The in-plane stress of MnPtSn (half-Heusler) should reach 1.6 GPa within 0.3 GPa. The biaxial strain in the (111) plane is varied to find the point. Method: PBEsol, program: VASP. Calculations can be done for -2, -1, +1 and +2 % and for no other settings.

At -1 %, the first calculation gives -1.4 GPa.

More stretching needs more tensile stress. The value so far is too low. So +1 % is tried next. It gives 1.4 GPa. The value is within the tolerance. The target was 1.6 GPa. Runs made: two runs.